We searched 12 films with (001) faces that contain tin for a surface energy of 0.316 J/m² (within 0.030 J/m²). The surface energy of each candidate was computed in turn with SevenNet-l3i5 in SevenNet. The mean nearest-neighbour distance of each candidate is known from earlier calculations and is listed below.

```
candidate       crystal structure    film  mean nearest-neighbour distance (Å)
SrSnO3(001)                  Pnma   5.8 Å                                 2.09
SnTe(001)               rock salt  19.2 Å                                 3.05
NiSn(001)                    Pnma   8.7 Å                                 2.55
BaSn(001)                    Cmcm  14.2 Å                                 3.31
Ti3Sn2Sb2(001)               C2/m  10.7 Å                                 2.74
CdSnO3(001)                  C2/m  21.1 Å                                 2.08
BaAg2SnS4(001)               I222   4.2 Å                                 2.52
Sn(001)                  I4_1/amd   8.9 Å                                 2.99
SnSb(001)               rock salt   9.1 Å                                 3.02
SnO2(001)                  rutile   9.7 Å                                 2.03
AuSn4(001)                   Ccce  13.3 Å                                 2.84
GeSnO4(001)                P2_1/c   5.0 Å                                 1.83
```

For films with (001) faces that contain tin, earlier results indicate that the surface energy is mostly lower where the mean nearest-neighbour distance is larger. We rely on this when choosing candidates.

The search starts with SrSnO3(001), which gives 0.974 J/m². Being above the target, this calls for a candidate with a larger mean nearest-neighbour distance. Ti3Sn2Sb2(001), at 2.74 Å, gives 0.546 J/m². A linear estimate from the two latest results points to a mean nearest-neighbour distance around 3.09 Å, and SnTe(001) (3.05 Å) is the nearest candidate still left. It gives 0.150 J/m². Drawing a straight line through the last two points, we expect the target at a mean nearest-neighbour distance of roughly 2.92 Å. Sn(001), at 2.99 Å, is the nearest of those remaining and gives 0.315 J/m². This meets the target of 0.316 J/m² within the tolerance, so the search ends with this crystal.